We want to find the biaxial strain in the (0001) plane at which Zn2SeS (P3m1) has a volume per atom of 22.6 Å³, allowing 0.1 Å³ either way. Each run is a calculation with MACE-MPA-0 in MACE 0.3.16. Runs are available at -1, 0, +1 and +2 % and at no other settings.

The first run, at 0 %, gives 22.0 Å³. A value that is too low can be corrected with some basic physics: stretching a crystal usually gives it more volume. So we move to +1 %. This gives 22.3 Å³. From a linear estimate through the last two runs we get about +2.0 %, so we run at the nearest available setting, +2 %. It gives 22.6 Å³. This result is close enough to the target, so the search stops after three runs.

Below is the full list of runs from the steps above, kept in the order in which they were made.

| strain (%) | volume per atom (Å³) |
|---|---|
| 0 | 22.0 |
| 1 | 22.3 |
| 2 | 22.6 |